We look for a crystal among 13 crystals that contain bismuth whose volume per atom is 15.09 Å³, within 0.80 Å³. The volume per atom is calculated with revTPSS, using VASP 6.6.1, for one candidate after the other.

The following table shows the known mean atomic mass of each candidate.

```
candidate                  mean atomic mass (u)
BiSbTe3 (Cc)                                143
TlBi (R-3m)                                 207
Bi2O3 (P-3m1)                                93
ScBi (rock salt)                            127
BaBiO3 (C2/m)                                79
Ca2Bi (I4/mmm)                               96
Li2BiSbS4 (Pmma)                             59
TiBiO3 (cubic perovskite)                    61
Sr2NbBiO6 (I4/m)                             57
GaIn2Bi2P (I-4m2)                           125
LiBiS2 (P4/mmm)                              70
Ca3BiN (Pm-3m)                               69
LiBiO3 (R-3)                                 53
```

For crystals that contain bismuth, a higher mean atomic mass has mostly gone together with a larger volume per atom in earlier results, and this helps us decide which candidate to try.

The first candidate is Li2BiSbS4, with a volume per atom of 20.63 Å³. Since the result is above the target, we look for a lower mean atomic mass. LiBiO3, at 53 u, gives 12.63 Å³. That is too low. Moving to a higher mean atomic mass, we take Sr2NbBiO6, whose mean atomic mass is 57 u. Its result is 15.03 Å³. This crystal is the one we were looking for, so the search ends after three runs.